## Finding the share of Pb replaced by Mg at which PbSe (rock salt) reaches a target transverse speed of sound

To find the share of Pb replaced by Mg that brings the transverse speed of sound of PbSe (rock salt) to 2.5 km/s (tolerance 0.1 km/s), we ran a series of PET-OMAD-S calculations in UPET 0.3.1. Within this study, runs can be made at 0, 25, 75 and 100 % and at no other setting.

At 0 %, the initial calculation yields 1.6 km/s. 75 % was tried next, because the first run, made at the end of the range of settings, gave a value that was too low and left candidates on one side only. It gave 2.5 km/s. The result agrees with the target of 2.5 km/s within the tolerance, so the search stopped here.